The aim is to find the pressure at which ZrNb5N6 (Cmmm) has a mean nearest-neighbour distance of 2.185 Å, within 0.001 Å. Method: PBE in Quantum ESPRESSO. The available settings are 0, 3, 6, 9 and 12 GPa, and no others can be run.

First run: 9 GPa, result 2.179 Å. The value so far is too low. Since pressure usually brings the atoms closer together, the next setting is 6 GPa. It gives 2.185 Å. This meets the target of 2.185 Å within the tolerance, and the search ends after two runs.